Calculations with PBE in FLEUR MaX-R8.1 are used to find which of 12 crystals that contain hafnium has a band gap of 1.88 eV to within 0.20 eV, treating one candidate at a time. The underlying structures are those obtained from an earlier relaxation with PBEsol.

The candidates are listed below together with their mean atomic mass, which is known in advance.

```
candidate   structure  mean atomic mass (u)
HfTa3Al2C2       P3m1                   100
HfTiGe2        P4/mmm                    93
HfSiGe2O8        Cmmm                    40
HfTa2CN2        P-3m1                    97
Zr3HfO8         P-42m                    48
Zr4HfWN6           Pm                    68
ZrHfO4           R-3m                    56
HfSnO4           Cmmm                    60
Mg4HfSiO8       F-43m                    31
ZrHf2O6         P-3m1                    60
BaSrHfPbO6       Pmmm                    71
HfWMo2N2         P4mm                    97
```

For crystals that contain hafnium, the band gap is mostly smaller where the mean atomic mass is higher, according to earlier results. This relation informs the selection.

Beginning with Zr3HfO8, the calculation yields a band gap of 4.16 eV.

Because the result lies above the target, the choice falls on a crystal with a higher mean atomic mass, namely BaSrHfPbO6 (71 u). The calculated value is 1.78 eV.

This satisfies the tolerance, so the crystal is the one sought. The search required two runs in total.